### Finding the share of P replaced by As that gives Al3In2P5 (Imm2) a target band gap

The goal is the share of P replaced by As that brings the band gap of Al3In2P5 (Imm2) to 0.76 eV, within 0.02 eV. We calculate with PBEsol in GPAW. The data set contains runs at 0, 40, 60, 80 and 100 % only.

At 0 %, the first calculation yields 1.16 eV. A value that is too high at the outermost setting leaves only one direction open. The search therefore tries 40 % next and obtains 0.96 eV. A linear estimate from the last two runs puts the target near 80 %. We run at 80 %, the closest setting available, and obtain 0.77 eV. That matches the target of 0.76 eV within the tolerance, and the search ends after three runs.